Selecting one of the crystals that contain caesium by its band gap

Our task is to find, among 12 crystals that contain caesium, a crystal whose band gap equals 2.9 eV within 0.1 eV. Calculations with PBE in VASP are carried out for one candidate at a time.

Earlier calculations provide the formation energy for every candidate. These values are collected below.

```
candidate     structure  formation energy (eV/atom)
Cs2TlBiBr6        Fm-3m                      -1.322
CsSnICl2         P4/mmm                      -1.325
Cs2HfAsP           Immm                      -0.232
Cs2Pb2Br3Cl3      P-4m2                      -1.464
Cs5Ag3             P3m1                       0.084
CsK3Ag2Bi2           Pm                      -0.331
Cs3KSe6              Cm                      -0.821
Cs2S3            Cmc2_1                      -0.831
CsLiTeO4            I-4                      -1.476
CsLuTeSe           Pmm2                      -1.258
CsKNClO8          I-4m2                      -0.412
Cs3K9Zn2Se8          Cm                      -1.063
```

Among crystals that contain caesium, a higher formation energy has mostly gone together with a smaller band gap in earlier results. We use this tendency to choose among the candidates.

The first calculation, for Cs5Ag3, yields a band gap of 0.0 eV. The value lies below the target, which points to a crystal with a lower formation energy. For CsLiTeO4, with -1.476 eV/atom, the result is 2.9 eV. The value is within the tolerance of the target, and this crystal is the one sought.